## Finding a crystal with a given net spin moment per atom among crystals of space group P-3m1

Using CP2K with LDA, we calculate the net spin moment per atom of 10 crystals of space group P-3m1 one at a time, until one reaches 0.285 μB within 0.040 μB. Below, each candidate is listed with its volume per atom from earlier calculations.

| candidate | volume per atom (Å³) |
|---|---|
| MgMnTe2 | 24.485 |
| CrTe2 | 24.249 |
| TiAl2PbO6 | 10.838 |
| V2Ge2Te5 | 24.534 |
| MnZnTe2 | 22.519 |
| Al2Co | 12.828 |
| VSnS4 | 18.753 |
| VTeSe | 21.748 |
| MnMoP2 | 12.876 |
| FeTe2 | 22.367 |

The choice is guided by earlier results for crystals of space group P-3m1: where the volume per atom is larger, the net spin moment per atom is mostly larger as well.

The first candidate is FeTe2, with a net spin moment per atom of 0.420 μB.

The value lies above the target. Next is VTeSe, whose volume per atom of 21.748 Å³ is smaller, and it gives 0.257 μB.

The search is therefore over: this crystal meets 0.285 μB.